### Adjustment of strain along [010] under uniaxial stress to reach a target maximum atomic spin moment in MnFe2Pt (Pmm2)

To establish the strain along [010] under uniaxial stress that gives MnFe2Pt (Pmm2) a maximum atomic spin moment of 3.365 μB, within 0.006 μB, a series of PBE calculations is run in the unnamed code. Calculations are available only at -3, -1.5, 0, +1.5 and +3 %.

At -3 %, the starting point, the calculation gives 3.271 μB.

A value that is too low at the very edge of the range leaves only one direction open. Accordingly, 0 % is tried next, with a result of 3.335 μB.

On a linear estimate from the last two points, the target would be met at about +1.4 %. A run at +1.5 %, the nearest setting available, gives 3.363 μB.

This lies within the tolerance, and no further runs are required.